Search over pressure for the band gap of MoS2 (R3m)

Target: band gap of 1.012 eV for MoS2 (R3m), within 0.008 eV. Setting to vary: pressure. Calculations with G0W0@PBE in VASP. Note on geometry. Relaxed earlier with PBE+D3(BJ), a different method. Settings are limited to 0, 0.5, 1, 1.5 and 2 GPa. Other values cannot be run.

Run 1, at 0.5 GPa, gives 1.091 eV. Over the target. A second setting is needed, 0 GPa. Result is 1.137 eV. By a straight line through the last two points, the target lies at about 1.36 GPa. The run at 1.5 GPa, the closest setting available, gives 1.009 eV. The result is within the tolerance. The search is finished after three runs.

Full list of runs, in sequence:

| pressure (GPa) | band gap (eV) |
|---|---|
| 0.5 | 1.091 |
| 0 | 1.137 |
| 1.5 | 1.009 |